**Screening crystals of space group Fm-3m for a given density**

The search covers 12 crystals of space group Fm-3m, with the goal of a density of 5.3 g/cm³ to within 0.2 g/cm³. Candidates are calculated one by one with LDA as implemented in GPAW. Each candidate's mean atomic mass is known beforehand and appears in the following table.

```
candidate  mean atomic mass (u)
Pd3Te                    111.72
Ba2TiSnO6                 53.72
Li3Bi                     57.45
Ca3Ga                     47.49
ZrGe2SnO6                 45.12
Mg2NbAlO6                 26.45
Cs2TlNiF6                 64.29
Ca2ScTaO6                 40.21
Ba2TaGaO6                 62.13
Ca2NbAlO6                 29.60
Ba2TaBiO6                 76.06
Ba2TaAsO6                 62.65
```

For crystals of space group Fm-3m, earlier results show a general trend: where the mean atomic mass is higher, the density is mostly higher. This trend guides the choice.

The first candidate is Ba2TaGaO6, whose density comes out as 8.1 g/cm³.

Because the last result is too high, the search moves to a crystal with a lower mean atomic mass, namely Ca2NbAlO6 (29.60 u). The result is 4.5 g/cm³.

A linear estimate from the last two results suggests a mean atomic mass of roughly 36.83 u. The closest remaining candidate is Ca2ScTaO6 (40.21 u), which yields 5.4 g/cm³.

That result is within the tolerance, so this is the crystal that was sought.